**A screen of crystals of four elements for a given formation energy**

The question here is which of the 16 crystals of four elements comes to a formation energy of -0.8274 eV/atom, to within 0.1000 eV/atom. Calculations are done one candidate at a time, with PBEsol in Quantum ESPRESSO 7.5. Previous calculations supply the mean nearest-neighbour distance of each candidate, shown in the table that follows.

| candidate | structure | mean nearest-neighbour distance (Å) |
|---|---|---|
| Mg2MoN2F | P-6m2 | 2.00 |
| Ca2LaNbO6 | Pmm2 | 2.04 |
| NaLiV2O6 | C2/c | 1.78 |
| NaAgRe2O8 | I-4 | 1.87 |
| MgHfCu2O4 | P-3m1 | 1.86 |
| Zr2TiNbO8 | C222 | 2.01 |
| ZrTa2CrW2 | C2/m | 2.70 |
| Y2Sc3AlN6 | Cm | 2.17 |
| Sc2GaInN4 | Cm | 2.18 |
| GaPb2SbO6 | P4/mmm | 2.11 |
| HfTaNb2C4 | R3m | 2.23 |
| NaIn2AgS4 | C2/m | 2.65 |
| CsKPb2I6 | P4/mmm | 3.38 |
| La2MgGeO6 | P4/mmm | 2.03 |
| Hg4TeSe2S | Pm | 2.62 |
| TiMoCN | R3m | 2.11 |

Among crystals of four elements, a larger mean nearest-neighbour distance has mostly gone with a higher formation energy in earlier results. The search used this as a guide. NaIn2AgS4 is calculated first and gives -0.6268 eV/atom. To bring the value down, a candidate with a smaller mean nearest-neighbour distance is needed. Hg4TeSe2S, whose mean nearest-neighbour distance is 2.62 Å, gives -0.1480 eV/atom. Against expectation, Hg4TeSe2S took the result away from the target. Clearly more than mean nearest-neighbour distance is involved. The search proceeds with the remaining candidates. As the result exceeds the target, the next candidate has a smaller mean nearest-neighbour distance. HfTaNb2C4 (2.23 Å) yields -0.7624 eV/atom. That matches -0.8274 eV/atom closely enough, so the search stops after three runs.